How the strain along [0001] under uniaxial stress can be chosen to give MoSeS (P-6m2) a set band gap

Our aim is to find the strain along [0001] under uniaxial stress at which MoSeS (P-6m2) has a band gap of 0.731 eV, within 0.006 eV. To this end we carry out a series of LDA calculations in SIESTA 5.4.2. In answering this, we are restricted to the settings at which a run can be made, namely -1, -0.5, 0, +0.5 and +1 %.

Our first run is made at 0 % and returns 0.674 eV. We are below the target and need a second point to see which way to go. At −1 % the calculation gives 0.610 eV. A straight line through the last two runs reaches the target at about +0.89 %. The nearest available setting is +1 %, which gives 0.733 eV. That falls within the tolerance, so no further runs are needed, and the search is complete after three runs.